Selecting a crystal with a target formation energy from crystals that contain germanium

Calculations with RPBE in SIESTA are used to search 9 crystals that contain germanium for one whose formation energy comes to -0.716 eV/atom, allowing a deviation of 0.080 eV/atom, with one candidate calculated at a time.

The table below gives the mean nearest-neighbour distance of the candidates, taken from earlier calculations.

```
candidate	structure	mean nearest-neighbour distance (Å)
SiGeO4	C222_1	1.6766
ZrNiGe2	Pmn2_1	2.5433
MgGeN2	P3m1	1.9228
ZrWGe	Ima2	2.7149
Si6GeSnO16	C2	1.6688
La2CdGe	Amm2	3.0909
ZrTiSiGe	Pm	2.6253
YGeSbS4	I-4m2	2.7534
Ti3GeO8	P3	1.8060
```

Earlier results for crystals that contain germanium show that those with a larger mean nearest-neighbour distance mostly have a higher formation energy, and this trend guides the choice of candidates. Starting with La2CdGe, the calculation gives a formation energy of -0.545 eV/atom. Because the value exceeds the target, YGeSbS4 is tried next, since its mean nearest-neighbour distance of 2.7534 Å is smaller. It returns -0.775 eV/atom. This crystal is therefore the one that was sought, and the search ends here.